### Finding the biaxial strain in the (0001) plane that gives Zr5C2N3 (R-3m) a chosen mean nearest-neighbour distance

At which biaxial strain in the (0001) plane does the mean nearest-neighbour distance of Zr5C2N3 (R-3m) reach 2.267 Å? We allow a tolerance of 0.002 Å and find the answer with PBEsol calculations in Quantum ESPRESSO. To answer this, we work with a short list of settings: -2.4, -1.2, 0, +1.2 and +2.4 %. No other settings can be used for the runs.

We begin at 0 %. This first run gives 2.291 Å.

The value so far is too high. We know that stretching a crystal usually moves its atoms apart, so the next setting should lie on the side this points to. We try -2.4 %, which gives 2.267 Å.

This is close enough to the target of 2.267 Å, so the search ends after two runs.